Ga2SbAs (R3m): volume per atom as a function of strain along [0001] under uniaxial stress

The question addressed was at what strain along [0001] under uniaxial stress the volume per atom of Ga2SbAs (R3m) would be 25.3 Å³, with a tolerance of 0.1 Å³. It was answered by a series of r2SCAN calculations in VASP 6.6.1. Only the settings -3, -1.5, 0, +1.5 and +3 % were accessible to the calculations.

A first calculation was carried out at 0 % and gave 25.8 Å³. The current value was too high, and because stretching a crystal usually gives it more volume, the search turned to the side this implied. At −1.5 % the result was 25.6 Å³. A straight line through the last two results reached the target at about −3.8 %. The nearest available setting was −3 %, which gave 25.3 Å³. As this was within the tolerance, the search stopped at that point.